Among 9 crystals that contain carbon, one with an exciton binding energy of 2.91 eV within 0.06 eV is sought. Each candidate is calculated separately using HSE06+BSE in VASP 6.6.1. Before the calculations, the structures were relaxed using rVV10. From earlier calculations, the refractive index at 589 nm with excitons of each candidate is known. The values are given in the following table.

| candidate | refractive index at 589 nm, with excitons |
|---|---|
| H3CBr (P2_1/c) | 1.78 |
| H3CF (P2_1/c) | 1.48 |
| H3CI (P2_1/c) | 1.97 |
| H4CN2O (P2_12_12) | 1.71 |
| GeH9C3I (P2_1/m) | 1.85 |
| H3CCl (P2_1/c) | 1.67 |
| H4CSN2 (P2_12_12) | 1.97 |
| PbH9C3I (P2_1/m) | 2.30 |
| SnH9C3I (P2_1/m) | 1.93 |

Earlier results for crystals that contain carbon show that those with a higher refractive index at 589 nm with excitons mostly have a smaller exciton binding energy. This was used to guide the choice. PbH9C3I is calculated first. Its exciton binding energy is 0.87 eV. Because the result is too low, H4CN2O is calculated next, as its refractive index at 589 nm with excitons of 1.71 is lower. It gives 2.93 eV. With this result the search is complete: this crystal is the one required.